The question here concerns MoSe2 (P6_3/mmc): for what pressure is its lattice parameter a equal to 3.2938 Å, within 0.0020 Å? I address it with PET-MAD-S 1.6+D3(BJ), as implemented in UPET. Calculations are available only at the following settings: 0, 1, 2 and 4 GPa.

At 4 GPa, the starting point, the result is 3.2578 Å. The search has so far produced a value that is too low. As pressure usually shortens the lattice parameters, the setting to try next is 2 GPa. Its result is 3.2806 Å. The straight line through the previous two results meets the target near 0.8 GPa. I chose 1 GPa as the closest setting and obtained 3.2930 Å. This lies within the tolerance of the target, so I end the search here, after three runs.